A target maximum zone-centre phonon frequency without LO shift among crystals that contain sodium

We calculate the maximum zone-centre phonon frequency without LO shift of 13 crystals that contain sodium one by one with PBE in VASP until one reaches 3708.5 cm⁻¹ within 30.0 cm⁻¹.

For each candidate, the volume per atom is already known from earlier calculations:

```
candidate	structure	volume per atom (Å³)
NaLiTaNbO6	C2	13.4
Cs2NaLaCl6	Fm-3m	34.6
Na3ICl2	P-3m1	26.7
NaCl	P6_3/mmc	27.8
Na4Br3Cl	Pm-3m	26.3
Na3LiCl4	P-43m	27.8
Rb3NaH4	Pmmm	24.4
NaZrS2	R3m	20.3
NaO	P-62m	12.8
Na2NiF6	Fm-3m	12.6
NaCuTe	P4/nmm	23.2
Na2TaNbO6	Pmm2	12.7
NaHO	P2_1/m	11.2
```

For crystals that contain sodium, earlier results link a larger volume per atom to a mostly lower maximum zone-centre phonon frequency without LO shift, and the search relies on this link. We begin with Na4Br3Cl, which gives 153.2 cm⁻¹. We continue with NaHO, whose volume per atom is smaller at 11.2 Å³, because the last result is too low. This yields 3714.4 cm⁻¹. With this value within the tolerance, the search has found its crystal after two runs.